# Adjusting the biaxial strain in the plane normal to [001] to obtain a target volume per atom for Ag (fcc)

The question addressed here was at which biaxial strain in the plane normal to [001] the volume per atom of Ag (fcc) would equal 17.30 Å³ to within 0.02 Å³. It was answered with r2SCAN calculations in the unnamed code. The grid of settings comprised -3, -2.5, -2, -1.5, -1, -0.5 and 0 % only.

Starting at -2 %, we obtained 17.08 Å³. The result was too low. It is known that stretching a crystal usually gives it more volume. The search therefore moved to -0.5 %, and this run gave 17.24 Å³. According to a linear estimate based on the last two runs, the target lay at about +0.06 %. The next run was therefore made at 0 %, giving 17.29 Å³. This agreed with the target of 17.30 Å³ within the tolerance, and no more runs were needed after three runs.